## Finding the biaxial strain in the (100) plane that sets the band gap of Si3Ge3N8 (Pm)

The target is a band gap of 4.031 eV for Si3Ge3N8 (Pm), with a tolerance of 0.030 eV. The biaxial strain in the (100) plane is varied, and each setting is calculated with HSE06@PBE in GPAW. The crystal structures were relaxed beforehand with another method, PBE. Only the values -2.4, -1.2, 0, +1.2 and +2.4 % can be sampled in the calculations.

We start at 0 %. The result is 4.423 eV. This is too high. One run does not show which way to go, so a second run is made at +2.4 %. It gives 4.028 eV. This result lies close enough to the target of 4.031 eV. The search stops after two runs. The runs, interpolated, place an exact 4.031 eV at about +2.38 %.